The question is at which biaxial strain in the (001) plane the minimum direct gap of CuAgS (Cmcm) reaches 0.740 eV, within 0.008 eV. Calculations with HSE06 in PySCF 2.15.1 answer it. Before these calculations, the geometries were relaxed with r2SCAN. Calculations are available only at -3, -2, -1 and 0 %, so the answer must be chosen from these settings.

The first run, at 0 %, gives 0.837 eV. A value above the target at the extreme first setting leaves only the settings on one side. Of these, −2 % comes next and yields 0.738 eV. With this result inside the tolerance, the search stops.